Among 11 crystals of three elements, we seek one whose formation energy equals −1.67 eV/atom within 0.09 eV/atom. The formation energy is computed with PBEsol in GPAW 26.7.0, for a single candidate per run.

For every candidate, the mean atomic mass is known beforehand. It is given in the following table.

\begin{tabular}{lrr}
\hline
candidate & structure & mean atomic mass (u) \\
\hline
NbMoN2 & Pnnm & 54.2 \\
Ta3VO10 & P1 & 53.8 \\
SrSiSb & R3 & 79.2 \\
MgCdTe2 & I-42d & 98.0 \\
Hg3Te2Se & P-3m1 & 156.0 \\
TiGeO4 & Pnc2 & 30.7 \\
FePd2Rh & Heusler & 92.9 \\
ZnCoF4 & Cmmm & 33.4 \\
TiTeO & P3m1 & 63.8 \\
ZnTlPt2 & P4/mmm & 165.0 \\
Ti3VSi8 & Amm2 & 34.9 \\
\hline
\end{tabular}

Among crystals of three elements, a higher mean atomic mass mostly goes with a higher formation energy, as earlier results show. We use this to choose which candidate to calculate.

We begin with MgCdTe2. Result: −0.60 eV/atom. Since we are above the target, we move to a lower mean atomic mass. Ta3VO10, at 53.8 u, gives −2.68 eV/atom. A straight line through the two latest points gives a mean atomic mass of about 75.3 u. The nearest candidate left is SrSiSb (79.2 u), which gives −0.36 eV/atom. The last two results, on a straight line, point to a mean atomic mass of roughly 64.9 u. Among those left, TiTeO is closest (63.8 u). Result: −1.73 eV/atom. The search ends with TiTeO, whose value of −1.73 eV/atom meets the target of −1.67 eV/atom, after four runs.